The density of SnPb3S4 (P4/mmm) should come to 6.89 g/cm³, within 0.02 g/cm³. The question is which biaxial strain in the (110) plane achieves this. Runs with PBEsol in VASP are used to find out. The search is limited to 0, +0.8, +1.6 and +2.4 %. Runs cannot be made at any other setting.

The first run is at 0 %. It gives 7.16 g/cm³.

So far the result is too high. Since stretching a crystal usually lowers its density, the search moves to +1.6 %. That run gives 6.95 g/cm³.

The last two runs define a straight line. It meets the target near +2.06 %. The run is made at +2.4 %, the nearest setting, and gives 6.86 g/cm³.

The target, 6.89 g/cm³, sits between two neighbouring settings. These are +1.6 % and +2.4 %. Each result is outside the tolerance. +2.4 % gives the nearer value, 6.86 g/cm³. Interpolating between them gives roughly +2.13 %.